A search over crystals of space group I4/mmm for a given Young's modulus

We search 12 crystals of space group I4/mmm for one whose Young's modulus equals 65.2 GPa within 7.0 GPa. Each candidate requires a calculation with PBEsol, carried out in the unnamed plane-wave code.

Values of the volume per atom from earlier calculations are available for all candidates and are listed below.

```
candidate    volume per atom (Å³)
Sc2GaC2                     13.40
K2La2Si3O10                 11.42
Sc2Ga2As3N                  17.44
SrCaSb                      33.33
Sc2Zn4FeGe2                 16.41
K2Na3F5                     15.28
Mg4Bi2O                     20.23
Ba3Ga2O6                    15.17
V3Pd2                       13.60
NiIr2Si6                    14.48
Nb2W2C3                     11.77
NiCu2Ag                     12.39
```

Since earlier results for crystals of space group I4/mmm show that a larger volume per atom mostly comes with a lower Young's modulus, the candidates are chosen with this in mind.

Starting with Sc2Ga2As3N, the Young's modulus is found to be 136.6 GPa.

This is too high, so a crystal with a larger volume per atom is chosen next: Mg4Bi2O, with a volume per atom of 20.23 Å³. It gives 67.1 GPa.

This crystal is therefore the one that was sought, and the search ends here.